At which pressure does the longitudinal speed of sound of TlBiS2 (R-3m) reach 3.607 km/s, within 0.030 km/s? Calculations with PET-OMAD-S in UPET 0.3.1 answer this. The possible settings are 0, 2, 4 and 6 GPa. Values between them were not calculated.

The first run is made at 0 GPa. The result is 3.076 km/s. A result that is too low at an extreme setting leaves settings on one side only. The search therefore continued with 4 GPa. This run gave 3.443 km/s. A straight line through the last two runs reaches the target at about 5.8 GPa. The nearest available setting is 6 GPa. It gives 3.601 km/s. This is within the tolerance, and the search ended.

The following table summarizes the runs. Their order is the order in which they were made.

| pressure (GPa) | longitudinal speed of sound (km/s) |
|---|---|
| 0 | 3.076 |
| 4 | 3.443 |
| 6 | 3.601 |